Finding the biaxial strain in the (0001) plane at which AlGa5N6 (P3m1) reaches a target band gap

Target: a band gap of 3.164 eV ± 0.020 eV for AlGa5N6 (P3m1). Runs with HSE06@PBE in GPAW vary the biaxial strain in the (0001) plane until the target is met. The geometries are those relaxed beforehand with PBEsol. Runs are possible only at 0, +0.8, +1.6 and +2.4 %.

We start at +0.8 % and get 3.412 eV. That is too high. One run does not show which way to go, so a second run follows at 0 %. It gives 3.473 eV.

The value moved away from the target. We turn around and try +2.4 %, which gives 3.157 eV. That is within the tolerance. The search ends after three runs.

All runs described above appear here in the order of their execution.

<table>
<tr><th>strain (%)</th><th>band gap (eV)</th></tr>
<tr><td>0.8</td><td>3.412</td></tr>
<tr><td>0</td><td>3.473</td></tr>
<tr><td>2.4</td><td>3.157</td></tr>
</table>